The question is at which share of Cd replaced by Zn the Debye temperature of CdO (rock salt) reaches 491 K, to within 8 K. Calculations with MACE at the MACE-MPA-0 level are used to answer it. Calculations are, however, available only at 0, 25, 50, 75 and 100 %, so the answer must be drawn from these settings alone.

At 0 %, the calculation yields 325 K. 50 % is taken next, because the first run, made at the outermost setting, returned a value that was too low and so left only one direction open. The value at 50 % is 393 K. Since the previous step fell short, the setting is advanced to 100 %, where the result is 490 K. The target of 491 K is thereby met to within the tolerance, and the search stops here.

For reference, every run is gathered in the following table, arranged in the order in which it was made.

```
share replaced (%)  elastic Debye temperature (K)
0                                             325
50                                            393
100                                           490
```